Which biaxial strain in the (010) plane gives HfTiGe2O8 (C2/m) a volume per atom of 10.47 Å³, to within 0.03 Å³? This is determined by calculations with PET-OMat-S in UPET. No settings other than -2, -1, 0, +1 and +2 % can be run.

The search begins at +2 %, which gives 11.06 Å³. Stretching a crystal usually gives it more volume. With the value too high, +1 % is the next setting, and it yields 10.90 Å³. From the last two runs, a linear estimate gives roughly -1.7 %. The closest setting that can be used is -2 %. It yields 10.46 Å³. This is within the tolerance, and the search ends after three runs.